Search among crystals that contain beryllium for a given band gap

Among 13 crystals that contain beryllium, the search looks for a band gap of 5.8 eV, within 0.3 eV. Each candidate is calculated in turn with mBJ in VASP. The structures used here were relaxed with PBE in advance. The candidates and their known mean atomic masses:

| candidate | structure | mean atomic mass (u) |
|---|---|---|
| TiBe2GeO6 | R3 | 23 |
| BeSO4 | I-4 | 18 |
| Zn5BeO6 | P31m | 36 |
| YBe2N2Cl | P-6m2 | 28 |
| ZnBeO2 | Pmn2_1 | 27 |
| NaBeAs | half-Heusler | 36 |
| MgBeO2 | P3m1 | 16 |
| ZnBe5O6 | P31m | 17 |
| Be2InN2Cl | P-6m2 | 33 |
| Li2Be2GeS | P4mm | 23 |
| RbBe2BO3F2 | R32 | 22 |
| ZnBeO2 | Cm | 27 |
| ZnBeTeSe | P3m1 | 70 |

Earlier results for crystals that contain beryllium show that those with a higher mean atomic mass mostly have a smaller band gap. This guides the choice here.

First: ZnBeTeSe, with a band gap of 2.0 eV. Below the target. A lower mean atomic mass is tried with Zn5BeO6 (36 u), which gives 3.0 eV. That is too low, so a crystal with a lower mean atomic mass is next: TiBe2GeO6, at 23 u. It gives 4.1 eV. Too low. Next comes MgBeO2, with a lower mean atomic mass of 16 u, giving 5.9 eV. This is the crystal that was sought, and the search ends.